Among 8 films that contain selenium, we seek one with an ionisation energy of 5.59 eV, allowing a deviation of 0.04 eV. Each candidate is calculated separately with BEEF-vdW, using VASP. The crystal structures used here had already been relaxed with HSE06 before these calculations were run.

For each candidate, the band gap is already available from earlier calculations and is collected in the table that follows.

| candidate | crystal structure | film | band gap (eV) |
|---|---|---|---|
| Ba2HfSe4(100) | I4/mmm | 12.8 Å | 0.8 |
| Zn4CdTe4Se(100) | Imm2 | 8.6 Å | 1.7 |
| InHgPSe(11-20) | R3m | 6.3 Å | 1.0 |
| Pb2TeSe(010) | C2/m | 17.8 Å | 0.8 |
| SrAlGaSe4(101) | P4/nbm | 12.0 Å | 1.9 |
| Mg2Cd3Te3Se2(010) | Cm | 6.7 Å | 1.8 |
| SnPb4TeSe4(010) | R3m | 8.7 Å | 0.9 |
| Sr5TeSe4(001) | I4/m | 9.4 Å | 2.4 |

Earlier results for films that contain selenium show that those with a larger band gap mostly have a higher ionisation energy, and this guided the choice of candidates. The search begins with Ba2HfSe4(100), and the calculation gives 4.66 eV. That result is too low, so the next candidate is a crystal with a larger band gap: SrAlGaSe4(101), whose band gap is 1.9 eV. It gives 5.98 eV. According to a linear estimate based on the last two results, a band gap of about 1.6 eV should meet the target. Of the remaining candidates, Zn4CdTe4Se(100) lies closest at 1.7 eV, and the calculation returns 5.57 eV. This crystal is the one that was looked for, and the search stopped here.